Suppose we need TaV2CN2 (Amm2) with a mean nearest-neighbour distance of 2.117 Å, within 0.002 Å. Which biaxial strain in the (001) plane achieves this? Calculations with r2SCAN in VASP will tell. Calculations are available only at the following settings: -2.4, -1.6, -0.8 and 0 %.

To start, we try 0 %, which gives 2.122 Å. Physics tells us that stretching a crystal usually moves its atoms apart. With the current value too high, the search moves to −1.6 %, which gives 2.098 Å. The target lies between the results at −1.6 % and 0 %, so we try −0.8 %, which lies between them. It gives 2.110 Å. No setting meets the target of 2.117 Å. Its value falls between the results for −0.8 % and 0 %, which are neighbours, but both miss it. Of the two, 0 % comes closest at 2.122 Å, and linear interpolation places the target at about −0.33 %.